# Screening crystals of space group R-3m by transverse speed of sound

Which of these 9 crystals of space group R-3m has a transverse speed of sound of 1.758 km/s, give or take 0.090 km/s? We work through them one by one with PET-OMat-S runs in UPET. Below is the mean nearest-neighbour distance per candidate, as found in earlier calculations.

```
candidate   mean nearest-neighbour distance (Å)
Sc2Ga2InN5                                2.220
Cr3AlCd2S8                                2.442
YTlSe2                                    3.003
CdPbSe2                                   2.944
MnW3                                      2.697
Ag2PSe                                    2.652
Zr2Hf3N5                                  2.266
Y4InN5                                    2.427
Co2NiCu                                   2.479
```

In earlier results for crystals of space group R-3m, those with a larger mean nearest-neighbour distance mostly showed a lower transverse speed of sound. So we lean on the mean nearest-neighbour distance when choosing. The first run is Sc2Ga2InN5, giving 4.003 km/s. The last result is above the target, so the search moves to a larger mean nearest-neighbour distance. CdPbSe2, with 2.944 Å, gives 1.710 km/s. This is the crystal we were looking for, found after two runs.